Using VASP and LAK, we search for the biaxial strain in the (100) plane at which K2GeSnCl6 (Pm) reaches an effective electron mass of 2.62 mₑ within 0.04 mₑ. Calculations are available only at the following settings: -1.5, -0.75, 0, +0.75 and +1.5 %.

Starting at 0 %, the calculation yields 2.17 mₑ. Because the result is too low and one run gives no direction, we add a run at +0.75 %, which yields 2.34 mₑ. The linear estimate from the last two runs is about +1.99 %. Taking the nearest setting, +1.5 %, we find 2.60 mₑ. Since this result is within the tolerance of the target, no further run is needed.